A search among crystals of two elements for a given shear modulus

The target is a shear modulus of 88.0 GPa, within 3.0 GPa. There are 14 crystals of two elements to choose from. Each is calculated in turn with RPBE in GPAW.

We start from known values of the volume per atom. Earlier calculations give them for all candidates, as listed below.

| candidate | volume per atom (Å³) |
|---|---|
| LaBi (rock salt) | 38.0 |
| Ge3As4 (P-43m) | 24.9 |
| ScRu (CsCl type) | 17.0 |
| HfPt (CsCl type) | 18.9 |
| GaP (rock salt) | 17.7 |
| Si3As4 (P-43m) | 22.8 |
| GeO2 (rutile) | 10.0 |
| AlP (rock salt) | 16.6 |
| SiGe (P-6m2) | 22.6 |
| GaP (Pa-3) | 20.0 |
| SiSn (zinc blende) | 28.6 |
| NiSi2 (fluorite) | 13.8 |
| InN (rock salt) | 13.3 |
| GaP (R-3m) | 22.0 |

We choose candidates using a trend in earlier results for crystals of two elements. In these, the shear modulus is mostly lower when the volume per atom is larger.

The first candidate is ScRu. Its shear modulus comes out at 51.2 GPa. This is under the target. Next is GeO2, with a smaller volume per atom of 10.0 Å³. The result is 120.5 GPa. The last two results, on a straight line, put the target near 13.3 Å³ in volume per atom. The nearest remaining candidate, InN (13.3 Å³), gives 90.0 GPa. This matches the target of 88.0 GPa. The search stops with this crystal.